Target: a Young's modulus of 88.5 GPa, give or take 0.9 GPa. Candidates: 10 crystals of space group Imm2. Method: GFN1-xTB in tblite, one crystal per run. Earlier calculations give the volume per atom for each candidate, as follows.

| candidate | volume per atom (Å³) |
|---|---|
| Ga2InAs2P | 23.998 |
| Al2GaP3 | 21.749 |
| AlGaInP3 | 23.144 |
| Al3Ga2As4P | 22.346 |
| Ga5SbAs4 | 25.009 |
| Ga2InP3 | 23.390 |
| Si3GeSn2 | 25.510 |
| B5As2N3 | 8.589 |
| Al3In2P5 | 23.276 |
| Al7GaAs6P2 | 21.744 |

Earlier results on crystals of space group Imm2 link the two properties. Where the volume per atom is larger, the Young's modulus is mostly lower, and this guides which candidate to try.

First candidate: Ga5SbAs4. Its Young's modulus comes out at 71.7 GPa. The result is below the target, so we move to a smaller volume per atom. Ga2InAs2P has 23.998 Å³ and gives 75.9 GPa. Too low, so we go to a smaller volume per atom: Ga2InP3 (23.390 Å³), which gives 91.5 GPa. So this is where the search stops. Going by the results so far and the rule we used to pick candidates, the crystal we want should have a volume per atom between 23.390 Å³ and 23.998 Å³. None of the untried candidates falls in that range. The closest we got was Ga2InP3's, at 91.5 GPa.